Searching crystals of space group Cm for a given minimum direct gap

The search covers 9 crystals of space group Cm. For each candidate, VASP 6.6.1 calculates the minimum direct gap with HSE06. The target is 0.89 eV, with a tolerance of 0.06 eV. PBEsol was used for an earlier relaxation of the crystal structures. The search uses the known mean atomic mass of each candidate, given below.

| candidate | mean atomic mass (u) |
|---|---|
| Ag2HgSnSe3S | 100.5 |
| CdHg2Se3 | 125.1 |
| ScGa3O6 | 35.0 |
| ZnCdSe2 | 83.9 |
| CdHg2Te3 | 149.4 |
| Si7Ge5 | 46.6 |
| CdHgSn2Te4 | 132.6 |
| CdHg2S3 | 101.6 |
| In2AsP | 83.9 |

For crystals of space group Cm, earlier results show a trend. Where the mean atomic mass is higher, the minimum direct gap is mostly smaller. The choice of candidates follows this trend. Candidate one is CdHg2S3. It yields 0.97 eV. The result lies above the target. The search moves to a higher mean atomic mass. The next candidate is CdHgSn2Te4, with 132.6 u. It yields 0.95 eV. This crystal meets the tolerance. The search among candidates is complete.